### A target effective electron mass among crystals that contain indium

Which of 12 crystals that contain indium has an effective electron mass of 0.207 mₑ, within 0.006 mₑ? The effective electron mass is calculated with r2SCAN+D3(BJ) in VASP for one candidate at a time. The table below summarises the minimum direct gap of the candidates, known from earlier calculations.

```
candidate,structure,minimum direct gap (eV)
Ga7InSe7S,P3m1,1.3
In6TeSe2S3,Cm,1.0
Ga6In2Te3Se5,P3m1,0.9
In2Se2S,P-3m1,1.1
Ga5InSe6,Cm,1.3
NbInF8,Amm2,4.9
In2SeS,Cm,1.8
GaIn7Te4Se4,Pm,0.5
Ga2In2Se3S,Cm,1.1
In4Se3S,C2/m,1.0
AlIn7S8,Cm,1.5
In2SeS,P3m1,1.0
```

Since earlier results for crystals that contain indium show a larger minimum direct gap mostly going with a larger effective electron mass, the candidates are chosen accordingly.

First comes In2SeS (Cm), with an effective electron mass of 0.286 mₑ.

Too high a result calls for a smaller minimum direct gap, and Ga7InSe7S, with 1.3 eV, gives 0.161 mₑ.

By a linear estimate from the last two results, the target corresponds to a minimum direct gap of about 1.5 eV. The closest remaining candidate, AlIn7S8 at 1.5 eV, gives 0.207 mₑ.

Since this is within the tolerance of the target value, this crystal is the one that was looked for, found after three runs.